Dependence of the in-plane stress of Ge3Sn (R3m) on the biaxial strain in the (0001) plane

At what biaxial strain in the (0001) plane does the in-plane stress of Ge3Sn (R3m) come to −1.1 GPa, within 0.1 GPa? To find out, calculations were run with GFN1-xTB in tblite 0.8.0. Calculations are available only at the settings -1, -0.5, +0.5 and +1 %.

The initial run is made at +1 % and gives 1.1 GPa. It is established that more stretching needs more tensile stress. Since the value so far is too high, the search moved to −0.5 %, where the calculation gave −0.6 GPa. From the last two runs, a linear estimate puts the target at roughly −0.94 %. At −1 %, the nearest setting available, the result is −1.1 GPa. That result is within the tolerance, and the search is complete after three runs.